# Matching a required maximum gap near the Fermi level of BeCl2 (Ibam) through the share of Cl replaced by Te

This search looked for the share of Cl replaced by Te that gave BeCl2 (Ibam) a maximum gap near the Fermi level of 3.605 eV, within 0.070 eV. The maximum gap near the Fermi level was calculated with r2SCAN+D3(BJ), using GPAW. For this question, the available settings were 0, 5, 12.5 and 25 %, and each run used one of these values.

The first setting tried was 0 %, and the result was 7.041 eV. With the first result too high at the outermost setting, only one direction was left to search. I then ran 12.5 %, and it gave 3.759 eV. The direction was right but the step was too small. A run further on, at 25 %, gave 3.583 eV. This met the target of 3.605 eV within the tolerance, so the search was complete.

The following table summarises the runs described above in the order in which they were performed.

```
share replaced (%)  max. gap near the Fermi level (eV)
0                                                7.041
12.5                                             3.759
25                                               3.583
```